At which biaxial strain in the (0001) plane does the minimum direct gap of Mo2Se3S (P-3m1) come to 1.438 eV, within 0.020 eV? Calculations with PBE+D3(BJ) in VASP answer this. Runs are possible at -1.6, -0.8, 0, +0.8 and +1.6 % and at no other setting.

A first run at -1.6 % gives 1.619 eV. The starting setting sat at the edge of what is available, and the value it produced is too high. That leaves only settings on one side. Running -0.8 % next gives 1.527 eV. A straight line through the last two runs reaches the target at about -0.03 %. The nearest available setting is 0 %, which gives 1.440 eV. That result is close enough to 1.438 eV, and the search stops.